This section asks one question. What share of Hg replaced by Zn gives KHgSb (P-6m2) a volume per atom of 37.18 Å³, within 0.20 Å³? Runs with PBE in VASP settle it. Only the settings 0, 33.3, 66.7 and 100 % are available for runs.

A first run at 100 % gives 32.72 Å³.

The search started from an extreme setting. That run gave a value that was too low. All remaining settings therefore lie on one side. The next choice was 33.3 %, which gave 35.64 Å³.

The value moved the right way but has not reached the target. We continue to 0 %. It yields 37.08 Å³.

This matches the target within the tolerance, so the search ends after three runs.

The table shows the full set of runs in their original order.

| share replaced (%) | volume per atom (Å³) |
|---|---|
| 100 | 32.72 |
| 33.3 | 35.64 |
| 0 | 37.08 |